The aim of this search is to find the strain along [010] under uniaxial stress at which the mean nearest-neighbour distance of NiAs2 (Pnnm) reaches 2.335 Å, within 0.003 Å. Each setting is checked by a calculation with PBEsol in VASP. No runs can be made between the listed settings, which are 0, +1.2, +2.4 and +3.6 %.

At 0 %, the starting point, the result is 2.329 Å.

It is known that stretching a crystal usually moves its atoms apart. With the value so far too low, the workflow continues on the side this indicates and calculates +1.2 %, which yields 2.344 Å. No available setting meets the tolerance. The target of 2.335 Å lies between the results of the neighbouring settings 0 % and +1.2 %, but both miss it by too much. Of the two, 0 % comes closest with 2.329 Å, and linear interpolation places the target at roughly +0.5 %.